Computational search for a given density in crystals that contain sulfur

Among 10 crystals that contain sulfur, one with a density of 5.403 g/cm³, within 0.100 g/cm³, is sought. The density is calculated for one candidate at a time at the rev-vdW-DF2 level with Quantum ESPRESSO 7.5.

The table below lists the previously known mean atomic mass of each candidate.

| candidate | mean atomic mass (u) |
|---|---|
| Ge3PbTeSe2S (Pm) | 93 |
| Mo4Te6SeS (P3m1) | 105 |
| SnS2 (CdI2 type) | 61 |
| Mo4Te5SeS2 (P3m1) | 97 |
| TaS2 (R3m) | 82 |
| GeSnS2 (Pmc2_1) | 64 |
| Nb2WMoS8 (Pmm2) | 60 |
| Mo3Se5S (P3m1) | 79 |
| BePbS2 (P3m1) | 70 |
| InPS4 (I222) | 46 |

Candidates are selected on the basis that, for crystals that contain sulfur, earlier results mostly link a higher mean atomic mass with a higher density.

1. The first candidate, TaS2, yields a density of 7.019 g/cm³.
2. As the result is too high, Nb2WMoS8 is calculated next, its mean atomic mass of 60 u being lower. It yields 5.452 g/cm³.

The target of 5.403 g/cm³ is thus met by this crystal, and no further candidates were examined.